Finding the biaxial strain in the (001) plane that gives Mg2Cd2Te3Se (Fmm2) a specified band gap

The task is to find the biaxial strain in the (001) plane at which the band gap of Mg2Cd2Te3Se (Fmm2) reaches 2.58 eV, within 0.01 eV. This is answered by calculations with GLLB-SC in GPAW. The geometries used here come from a relaxation carried out beforehand with PBEsol. Calculations can be carried out only at the following settings: 0, +0.8, +1.6 and +2.4 %.

The search begins at +0.8 %, where the result is 2.64 eV.

The value is too high, and with only one run the direction is undetermined. The second run, at 0 %, gives 2.65 eV.

The last step went in the wrong direction, so the next run is made on the other side, at +1.6 %. It gives 2.58 eV.

The target is thus met within the tolerance, and the search concludes after three runs.